The task was to find, by calculation with PET-OMat-S in UPET, the share of Ag replaced by Na at which AgI (zinc blende) has a lattice parameter a of 6.629 Å within 0.030 Å. I should say that runs are possible at 0, 25, 75 and 100 % and at nothing in between.

I started at 75 %, which gave 7.021 Å.

That is too high, and from one run alone it isn't clear which way to go, so the second run was at 0 %. It gave 6.628 Å. This result is close enough to 6.629 Å, so no further runs are needed. The search took two runs in total.